This search looks for the biaxial strain in the (001) plane that brings the effective electron mass of CsRbNaYCl6 (F-43m) to 1.46 mₑ within 0.01 mₑ. All runs use r2SCAN in GPAW 26.7.0. The available settings are -2.4, -1.6, -0.8 and 0 %, and runs at settings in between are not possible.

The first run, at 0 %, gives 1.51 mₑ. Starting from an end setting gave a result that is too high. The search therefore proceeds in the one direction left open, to -1.6 %, where the result is 1.42 mₑ. Next, -0.8 % is chosen as the setting nearest to -0.89 %, where a straight line through the last two runs meets the target. It gives 1.46 mₑ. Here the result falls within the tolerance around the target 1.46 mₑ, and the search ends.